We search 13 crystals that contain molybdenum for one with a Fermi velocity of 6.05 ×10⁵ m/s, within 0.10 ×10⁵ m/s, and calculate each candidate in turn with PW91 in SIESTA. All structures come from a prior relaxation with PBEsol.

The known mean atomic mass of every candidate appears in the following table.

```
candidate     structure  mean atomic mass (u)
VMoC2             P-3m1                  42.7
IrMo               R-3m                 144.1
MoB                Cmcm                  53.4
IrMo            WC type                 144.1
WMo                Cmmm                 139.9
FeMo2         CdI2 type                  82.6
NiMo               R-3m                  77.3
HfMoN2            P-6m2                  75.6
WMoSi      half-Heusler                 102.6
WMoC2             P-3m1                  76.0
CrMoN2            P-3m1                  44.0
ZrMoN2            P-3m1                  53.8
TaMoC2            P-3m1                  75.2
```

We choose candidates using a trend from earlier results for crystals that contain molybdenum: where the mean atomic mass is higher, the Fermi velocity is mostly higher.

We begin with FeMo2 and obtain a Fermi velocity of 4.99 ×10⁵ m/s.

This is too low, so we move to a crystal with a higher mean atomic mass: WMoSi, with 102.6 u. It gives 5.14 ×10⁵ m/s.

We need a higher result, so we take WMo, with a higher mean atomic mass of 139.9 u. The calculation gives 7.83 ×10⁵ m/s.

This search finds no match. Going by the results and the rule that guides the search, the wanted mean atomic mass lies between 102.6 u and 139.9 u. None of the candidates we have not yet tried fall in that window. The best result remains WMoSi's, at 5.14 ×10⁵ m/s.